Screening crystals of space group P4/mmm that contain hydrogen for a chosen value of effective electron mass

This entry records a search among 12 crystals of space group P4/mmm that contain hydrogen for an effective electron mass of 0.46 mₑ, within 0.02 mₑ. I run PBEsol in VASP for one candidate at a time.

From earlier calculations I already have the band gap for every candidate, listed below.

| candidate | band gap (eV) |
|---|---|
| CsKH2 | 1.757 |
| K4HI3 | 3.096 |
| NaLiH2 | 3.503 |
| ScH2F | 2.002 |
| YHF2 | 3.896 |
| LaH2F | 1.945 |
| K4HF3 | 3.584 |
| BaSrLi2H6 | 1.728 |
| Na2HCl | 3.225 |
| InHF2 | 0.881 |
| Cs4NiPtH4 | 0.347 |
| Rb4HCl3 | 3.101 |

The choice is guided by earlier results for crystals of space group P4/mmm that contain hydrogen, where a larger band gap has mostly come with a larger effective electron mass.

For Na2HCl, the first candidate, I get 0.43 mₑ.

The value falls short, so the next candidate is NaLiH2, with the larger band gap of 3.503 eV. I get 0.45 mₑ.

So this is the one, found after two runs.